## Which biaxial strain in the (001) plane gives CdF2 (fluorite) the maximum zone-centre phonon frequency without LO shift we want?

The goal is to find the biaxial strain in the (001) plane that brings the maximum zone-centre phonon frequency without LO shift of CdF2 (fluorite) to 352.84 cm⁻¹, with a tolerance of 3.00 cm⁻¹. Each run is a PBEsol calculation in VASP. The settings you can choose from are -3.6, -2.4, -1.2 and 0 %, and nothing in between can be run.

The first run, at 0 %, gives 303.52 cm⁻¹. Our first run sat at the end of the range of settings, and its value came out too low. Only settings on one side remain, so we try −2.4 % next, which gives 337.47 cm⁻¹. A straight line through the last two runs reaches the target at about −3.5 %. The nearest available setting is −3.6 %, which gives 353.82 cm⁻¹. This lies within the tolerance of the target, so no further runs are needed.